Among 12 crystals of three elements, which one has an elastic constant C11 of 146.4 GPa, within 10.0 GPa? To answer this, we calculate the elastic constant C11 with MACE-MPA-0 in MACE, one candidate after another. We begin with known results. Earlier calculations provide the volume per atom of each candidate, as listed below.

| candidate | structure | volume per atom (Å³) |
|---|---|---|
| TiMn3O6 | R3 | 11.05 |
| CsAlSe2 | Fd-3m | 39.78 |
| LaGa5Co | P4/mmm | 18.91 |
| MgSnN2 | I-42d | 14.41 |
| LiZnGe | P6_3mc | 16.72 |
| Sc2Sn2O7 | Fd-3m | 12.10 |
| Eu3In4Pd4 | I-43m | 25.53 |
| Cu2AgRu | I-4m2 | 14.06 |
| NiAu2Sn | Heusler | 17.32 |
| ScRe6Ge6 | P6/mmm | 15.99 |
| CsSnCl3 | cubic perovskite | 35.62 |
| La3ScN | Pm-3m | 27.55 |

Among crystals of three elements, a larger volume per atom mostly goes with a lower elastic constant C11. We use this to guide the search.

First, NiAu2Sn is calculated. Its elastic constant C11 is 100.4 GPa. This is too low. The next candidate should have a smaller volume per atom. We take Cu2AgRu, with a volume per atom of 14.06 Å³. It gives 142.7 GPa. The result matches the target of 146.4 GPa. This crystal is the one sought.